We search 12 single layers that contain iodine for an electron affinity of 2.907 eV, within 0.050 eV. Candidates are calculated one by one with PBE in CP2K. Each candidate's band gap, taken from earlier calculations:

| candidate | band gap (eV) |
|---|---|
| LuBiI6 | 2.89 |
| ZnSnI4 | 1.59 |
| NaAlI4 | 1.84 |
| LaBiI6 | 2.97 |
| SnPbI4 | 2.18 |
| TaIBrO | 0.94 |
| SrIF | 4.53 |
| CdGeI4 | 2.11 |
| In2ICl | 2.02 |
| CdSnI4 | 1.94 |
| ZnGeI4 | 1.74 |
| TaSeSI2 | 1.33 |

In single layers that contain iodine, a larger band gap tends to come with a smaller electron affinity. Earlier results show this, and it steers the next pick.

The first candidate is TaIBrO. Its electron affinity comes out as 4.061 eV. This lies above the target. We move to a larger band gap and pick LaBiI6 (2.97 eV). It gives 3.778 eV. We need to come down, so we choose SrIF, whose band gap is larger, at 4.53 eV. This gives 2.236 eV. The search stopped after three runs without a match. The guiding rule and the results place the wanted band gap between 2.97 eV and 4.53 eV. No untried crystal lies in this interval. The closest value, 2.236 eV, belonged to SrIF.